Density of TiPd (Pmma) as a function of biaxial strain in the (100) plane

Which biaxial strain in the (100) plane gives TiPd (Pmma) a density of 8.24 g/cm³ within 0.01 g/cm³? Calculations with HSE06 in the unnamed code answer this. Only -1.2, 0, +1.2 and +2.4 % can be used as settings for the runs.

We start at 0 % and obtain 8.34 g/cm³. Because stretching a crystal usually lowers its density, a value that is too high points to +1.2 % as the next setting. That run gives 8.24 g/cm³. With the result this close to 8.24 g/cm³, within the tolerance, no further runs are needed. The search took two runs.